# Finding the biaxial strain in the (110) plane that gives LiInO (P4/mmm) the wanted mean nearest-neighbour distance

For LiInO (P4/mmm), I'm looking for the biaxial strain in the (110) plane that gives a mean nearest-neighbour distance of 2.1307 Å ± 0.0020 Å, using PET-MAD-S 1.6 in UPET. The settings we could run are -1.6, -0.8, 0, +0.8 and +1.6 %. Nothing in between was computed.

Run 1 at 0 % comes out at 2.1492 Å.
The value so far is too high. Since stretching a crystal usually moves its atoms apart, the next run goes to −0.8 %, which gives 2.1313 Å.
That meets the target of 2.1307 Å within the tolerance. The search is finished.